The question addressed here is what biaxial strain in the (100) plane gives Ga6SeS5 (Cm) a density of 4.022 g/cm³, to within 0.005 g/cm³. Each step is a calculation with SevenNet-l3i5+D3(BJ), carried out in SevenNet 0.13.0. The available settings are limited to 0, +1, +2 and +3 %.

The search begins at 0 %, which yields 4.127 g/cm³. The value so far is too high. Since stretching a crystal usually lowers its density, the next run used +1 %, which gave 4.093 g/cm³. Drawing a straight line through the last two results puts the target near +3.1 %. At +3 %, the nearest setting available, the value is 4.019 g/cm³. As this is close enough to the target of 4.022 g/cm³, no further runs were needed.

The table below lists every run described above, in the order in which they were carried out.

| strain (%) | density (g/cm³) |
|---|---|
| 0 | 4.127 |
| 1 | 4.093 |
| 3 | 4.019 |